Searching crystals of space group Cm for a wanted effective hole mass

I want to find which of 12 crystals of space group Cm has an effective hole mass of 0.446 mₑ, within 0.100 mₑ. I calculate the effective hole mass for one candidate at a time with PW91 in SIESTA. Listing the minimum direct gap of each candidate, taken from calculations done before:

| candidate | minimum direct gap (eV) |
|---|---|
| Al4Ga2As5P | 1.104 |
| Al4As3P | 1.833 |
| ScIn3O6 | 1.503 |
| Zn3CdO4 | 0.446 |
| Ga4As3P | 0.415 |
| ScAl3O6 | 4.320 |
| MgZn3O4 | 1.429 |
| MgCd3Se2S2 | 1.060 |
| Cd4Te3Se | 0.445 |
| Al4In2As5P | 1.109 |
| Rb2K2Se3S3 | 0.879 |
| Al3GaO6 | 3.737 |

Previous results for crystals of space group Cm link a larger minimum direct gap with a larger effective hole mass in most cases, and I choose the next candidate with that in mind.

1. Starting with Al3GaO6, I get an effective hole mass of 3.506 mₑ.
2. To bring the value down I chose Al4In2As5P, whose minimum direct gap of 1.109 eV is smaller. Its result is 0.213 mₑ.
3. A straight line through the last two results puts the target at a minimum direct gap of about 1.295 eV. Among those left, MgZn3O4 comes nearest (1.429 eV), and it gives 0.691 mₑ.

The search turns up nothing further. What I have so far, together with the rule behind the search, places the wanted minimum direct gap between 1.109 eV and 1.429 eV. I have no untried candidate in that range. My closest result remains 0.213 mₑ, for Al4In2As5P.